**Choice of share of Se replaced by S for a target volume per atom in TlSe (I4/mcm)**

This entry determines, by rev-vdW-DF2 calculations in CP2K, the share of Se replaced by S at which TlSe (I4/mcm) attains a volume per atom of 28.787 Å³ within 0.100 Å³. Calculations can be done at 0, 25, 50, 75 and 100 % and at no other settings.

The run at 75 % comes first and gives 27.401 Å³. That is too low, and one run does not show which way to go, so I make a second run at 50 %. It gives 28.076 Å³.

A linear estimate from the last two runs puts the target near 24 %. I run at 25 %, the closest available setting, and get 28.743 Å³. With this value inside the tolerance, the search is complete after three runs.